This search aims to identify, among 14 crystals that contain zinc, one whose band gap equals 1.238 eV within 0.090 eV. The band gap of each candidate is computed individually with RPBE in Quantum ESPRESSO 7.5. The geometries were not optimized with the present method. They had been relaxed with PBEsol in advance.

The candidates are listed below together with their mean atomic mass, which is known in advance.

| candidate | structure | mean atomic mass (u) |
|---|---|---|
| ZnS | zinc blende | 48.72 |
| Zn4CdS5 | R3m | 53.42 |
| NaZnSb | P4/nmm | 70.04 |
| ZnPbS2 | Cm | 84.17 |
| Zn4Te2SeS | Pm | 78.47 |
| ZnCdTeSe | P3m1 | 96.09 |
| MgZnO2 | R3m | 30.42 |
| ZnCd2Te3 | Cc | 112.17 |
| ZnHg4S5 | R3m | 102.80 |
| Zn2Cd2TeSe2S | P3m1 | 84.15 |
| ZnCdTeSe | Pmm2 | 96.09 |
| ZnHgTeSe | Pmm2 | 118.14 |
| MgZnO2 | P-4m2 | 30.42 |
| Zn2CdHgTe2Se2 | Pmm2 | 107.11 |

In earlier results for crystals that contain zinc, the mean atomic masses and band gaps mostly move in opposite directions: a higher mean atomic mass goes with a smaller band gap. The search draws on this.

1. The first candidate is ZnCdTeSe (P3m1), with a calculated band gap of 0.935 eV.
2. This is below the target, so a crystal with a lower mean atomic mass is taken next. The choice is ZnPbS2, whose mean atomic mass is 84.17 u, and it gives 1.193 eV.

The crystal thus meets the target of 1.238 eV, and the search concludes.